We want to find, among 12 crystals that contain yttrium, one with an effective hole mass of 0.429 mₑ give or take 0.080 mₑ. Each candidate is calculated in turn using VASP with mBJ. Structure relaxation was done in an earlier step, using PBE.

The table below lists the band gap of each candidate, taken from earlier calculations.

| candidate | band gap (eV) |
|---|---|
| YSc4Al4InN10 (P-1) | 1.9 |
| Y2O3 (P-3m1) | 5.5 |
| YScIn2N4 (P-1) | 1.9 |
| YAlN2 (P3m1) | 2.9 |
| YGaO3 (C2/m) | 4.9 |
| LaYSc2O6 (P-3m1) | 4.5 |
| Y2ScAlO6 (P4/mmm) | 3.4 |
| YGa2BN4 (Pm) | 2.1 |
| Y2ScAlN4 (I4/mmm) | 1.4 |
| YAlN2 (Ima2) | 2.7 |
| YAgO2 (R-3m) | 2.7 |
| YSc2N3 (P-3m1) | 0.9 |

In earlier results for crystals that contain yttrium, the effective hole mass was mostly larger where the band gap was larger. We use that to pick the next candidate.

Our first calculation is for YScIn2N4, with a result of 0.667 mₑ. Too high, so we pick a candidate with a smaller band gap. Y2ScAlN4 has 1.4 eV and gives 0.425 mₑ. The result lies within the tolerance, which makes this crystal the answer.